## Tuning the isotopically pure lattice thermal conductivity at 300 K of ZnTe (zinc blende) through the biaxial strain in the (111) plane

We determine, through calculations with PBEsol in VASP, the biaxial strain in the (111) plane at which the isotopically pure lattice thermal conductivity at 300 K of ZnTe (zinc blende) equals 19.71 W/(m K) within 0.40 W/(m K). Because the runs could be performed only at 0, +0.75, +1.5 and +2.25 %, the search for the wanted value is restricted to these settings.

At 0 %, the initial run gives 23.49 W/(m K). With the first run at a limit of the range and its value too high, the search could move in one direction only. It turned next to +1.5 %, and the result was 19.98 W/(m K). The result falls within the tolerance, which ends the search after two runs.